## Finding the right biaxial strain in the (001) plane for the band gap of GeS2 (P4_2/nmc)

In this part we want to find the biaxial strain in the (001) plane at which the band gap of GeS2 (P4_2/nmc) reaches 1.05 eV, within 0.01 eV. To answer this we ran calculations with LDA in FLEUR. All crystal structures come from an earlier relaxation with PBE+D3(BJ). The runs were limited to -4.5, -3, -1.5 and 0 %, so no other settings were available to us.

The run at -4.5 % comes out at 1.12 eV.
The value from the first run, at the extreme setting, was too high. With only one direction left to go, we moved on to -3 %. This run gave 1.05 eV.
This meets the target of 1.05 eV within the tolerance, which ends the search.